Calculations with HSE06 in the unnamed code were made, one candidate at a time, to find which of 10 crystals of three elements had a band gap of 3.39 eV within 0.10 eV. Relaxation of the structures had been done with r2SCAN, ahead of the calculations listed here. The table below lists the known mean atomic mass of each candidate.

| candidate | structure | mean atomic mass (u) |
|---|---|---|
| Sc5NiAg4 | P4/mmm | 71 |
| TaNbO5 | Cmmm | 51 |
| Cd3HgSe4 | P3m1 | 107 |
| In4CuAu | P4/mmm | 120 |
| Si5SnAs8 | Pm | 61 |
| KTaO3 | R-3 | 54 |
| Zr6GeBi2 | P-62m | 115 |
| Sr3Ti2O7 | I4/mmm | 39 |
| BeCu3S4 | P-43m | 41 |
| ZnCN2 | R-3m | 26 |

Among crystals of three elements, earlier results had shown that the band gap was mostly smaller where the mean atomic mass was higher. The candidates were picked with this in mind. BeCu3S4 came first and gave a band gap of 0.00 eV. Too low, so the search moved to a lower mean atomic mass, choosing ZnCN2 at 26 u. It gave 3.40 eV. This crystal met the target within the tolerance, so the search ended here.